### Finding the biaxial strain in the (0001) plane at which Na2TiMoO6 (R3) reaches a target density

We wanted to find the biaxial strain in the (0001) plane at which the density of Na2TiMoO6 (R3) came to 4.31 g/cm³, within 0.02 g/cm³, and answered this with PBEsol calculations in GPAW. Runs could be carried out only at -3, -1.5, 0, +1.5 and +3 %, so the search was restricted to these settings.

A first run was made at 0 %. It gave 4.22 g/cm³.
The result so far was too low. Since stretching a crystal usually lowers its density, the next run used -3 %, which gave 4.38 g/cm³.
A straight line through the last two runs reached the target at about -1.7 %. The nearest available setting was -1.5 %, which gave 4.30 g/cm³.
This fell within the tolerance, so the search was complete after three runs.

The runs, in the order in which they were made, were as follows.

```
strain (%),density (g/cm³)
0,4.22
-3,4.38
-1.5,4.30
```